Searching among crystals of four elements for a chosen maximum zone-centre phonon frequency without LO shift

Among 11 crystals of four elements, the aim is one with a maximum zone-centre phonon frequency without LO shift of 309.74 cm⁻¹, give or take 10.00 cm⁻¹. The maximum zone-centre phonon frequency without LO shift is calculated with r2SCAN in VASP 6.6.1 for one candidate after another.

For every candidate, the volume per atom is known from previous calculations:

| candidate | structure | volume per atom (Å³) |
|---|---|---|
| In3AgSb2Te2 | P-4m2 | 34.657 |
| In3AsPN | Imm2 | 22.697 |
| Ga3SbAsP | Imm2 | 23.779 |
| Al4SbAs2P | P3m1 | 23.793 |
| Y2ScAlN4 | P4mm | 12.637 |
| Co3IrSi3Ge | R3 | 11.652 |
| RbMg4As2P | P4/mmm | 25.358 |
| InCdPS | R3m | 25.615 |
| GaInAsP | Pmn2_1 | 24.178 |
| Sc2Ga3InN6 | P-3m1 | 10.633 |
| Al2Ga2SbAs3 | Pm | 24.290 |

Earlier results for crystals of four elements show that those with a larger volume per atom mostly have a lower maximum zone-centre phonon frequency without LO shift, which helps guide the choice.

To begin, Al2Ga2SbAs3 is calculated. Its maximum zone-centre phonon frequency without LO shift is 367.81 cm⁻¹. Too high, then. Next is InCdPS, whose volume per atom of 25.615 Å³ is larger, and it yields 316.39 cm⁻¹. This crystal fits, and the search ends here.